A target band gap among crystals of space group Cm that contain sulfur

Here are 13 crystals of space group Cm that contain sulfur. We want one whose band gap comes to 0.465 eV, within 0.070 eV. Candidates are calculated one after another with PBE in FLEUR MaX-R8.1. The atomic positions and cells come from an earlier relaxation with PBEsol.

For every candidate, the mean atomic mass is already known:

```
candidate     mean atomic mass (u)
Ge2TeS                        76.2
Ge6Te2Se3S                    80.0
Zn4S3O                        46.7
Hg4Se3S                      133.9
MgZn2CdSe2S2                  61.2
Pt3TeSe4S                    117.9
Ge4TeSeS2                     70.2
Hg5PbSe4S2                   132.5
Zn2Be2Te3S                    70.5
Zn2SO                         44.7
Zn2SeS                        60.4
Ge2SeS                        64.1
Cd5PbSe4S2                    95.8
```

In earlier results for crystals of space group Cm that contain sulfur, those with a higher mean atomic mass mostly had a smaller band gap. This rule shapes which candidate comes next.

We start with Ge6Te2Se3S. The calculation gives 0.313 eV. The result is too low. The next pick is Zn2Be2Te3S, with a lower mean atomic mass of 70.5 u. It returns 1.343 eV. A linear estimate from the last two results points to a mean atomic mass near 78.6 u. The closest remaining candidate is Ge2TeS, with 76.2 u. Its result is 0.444 eV. That result is close enough to the target of 0.465 eV. The search ends with this crystal.